We have 10 crystals that contain scandium. We want one with a minimum direct gap of 1.7 eV, give or take 0.2 eV. Each candidate is calculated in turn, using PBE0 in the unnamed code. The structures used here were not relaxed with the same method. They had been relaxed with r2SCAN first. Each candidate's mean atomic mass is known in advance. The table gives it:

```json
[
  {"candidate": "YSc2Ga2N5", "structure": "Imm2", "mean atomic mass (u)": 38.83},
  {"candidate": "YSc2InN4", "structure": "I4/mmm", "mean atomic mass (u)": 43.71},
  {"candidate": "ScAlO3", "structure": "R-3c", "mean atomic mass (u)": 23.99},
  {"candidate": "Sc2NbSbO8", "structure": "Cm", "mean atomic mass (u)": 36.05},
  {"candidate": "Sc2TaBiO8", "structure": "I-4", "mean atomic mass (u)": 50.65},
  {"candidate": "Sc3GaN4", "structure": "P4/mmm", "mean atomic mass (u)": 32.58},
  {"candidate": "Sc2GeTe2S2", "structure": "Imm2", "mean atomic mass (u)": 68.84},
  {"candidate": "Sc2TaNbO8", "structure": "I-4", "mean atomic mass (u)": 40.98},
  {"candidate": "Sc2TaVO8", "structure": "I-4", "mean atomic mass (u)": 37.48},
  {"candidate": "YSc2GaN4", "structure": "I4/mmm", "mean atomic mass (u)": 38.07}
]
```

Among crystals that contain scandium, a higher mean atomic mass mostly goes with a smaller minimum direct gap. This guides our choice.

1. Candidate one is Sc2NbSbO8, with a result of 6.1 eV.
2. Since the value exceeds the target, the next candidate should have a higher mean atomic mass. This is Sc2TaBiO8, at 50.65 u, which yields 3.9 eV.
3. From a straight line through the last two results, we expect the target near a mean atomic mass of 65.25 u. Among those left, Sc2GeTe2S2 is nearest, with 68.84 u. There we get 1.4 eV.

After three runs, the search stops here. The results so far and the search rule point to a mean atomic mass between 50.65 u and 68.84 u. None of the untried candidates has a value in that range. The closest result was that of Sc2GeTe2S2, at 1.4 eV.